**Longitudinal speed of sound across crystals of space group P4/mmm: looking for a match to the target**

The goal here is to find, among 12 crystals of space group P4/mmm, one with a longitudinal speed of sound of 4.71 km/s, within 0.10 km/s. Candidates were calculated one after another with r2SCAN in the unnamed plane-wave code.

For reference, here is the mean nearest-neighbour distance of every candidate, taken from previous calculations.

```
candidate  mean nearest-neighbour distance (Å)
Cs2TaNbO6                                2.226
VAg3                                     2.838
Ge2SeS                                   2.758
Nb2SiC                                   2.415
Ta2AlCu                                  2.761
BaSrSbCl                                 3.325
Ta2SiC                                   2.404
ZrTaAl2                                  2.885
AlRu2Si                                  2.526
TaNbW2                                   2.794
V2SiC                                    2.264
ZrTaC2                                   2.284
```

Within crystals of space group P4/mmm, the mean nearest-neighbour distance and the longitudinal speed of sound have mostly moved in opposite directions in earlier results: a larger mean nearest-neighbour distance, a lower longitudinal speed of sound. That helps decide where to look.

Starting with VAg3, the calculated longitudinal speed of sound is 4.10 km/s. The result lies below the target. We therefore moved to a smaller mean nearest-neighbour distance and tried Ge2SeS (2.758 Å), which gives 5.12 km/s. A straight-line estimate through the last two results lands at a mean nearest-neighbour distance of about 2.790 Å. Since TaNbW2, at 2.794 Å, is closest among the rest, it was run next and gave 4.67 km/s. That matches the target of 4.71 km/s, and the search ends with this crystal.